The task was to find the biaxial strain in the (100) plane at which the density of MgZn3Cd2O6 (Cm) reached 5.517 g/cm³, within 0.009 g/cm³. This was answered with calculations using MACE-MPA-0+D3(BJ) in MACE. Calculations were possible only at 0, +1.2, +2.4 and +3.6 %, so the search was restricted to these settings.

The first run, at 0 %, gave 5.584 g/cm³. The next setting followed from physics: stretching a crystal usually lowers its density. As the value was too high, we ran +1.2 %, which gave 5.535 g/cm³. Since the last step had not gone far enough, the next run was at +2.4 %. The result was 5.490 g/cm³. The target of 5.517 g/cm³ lay between the results for +1.2 % and +2.4 %, but neither came within the tolerance. The closest was +1.2 %, with 5.535 g/cm³. A straight line between the two results reached the target at about +1.7 %.

For reference, the runs described above are given below in the order in which they were performed.

```
strain (%)	density (g/cm³)
0	5.584
1.2	5.535
2.4	5.490
```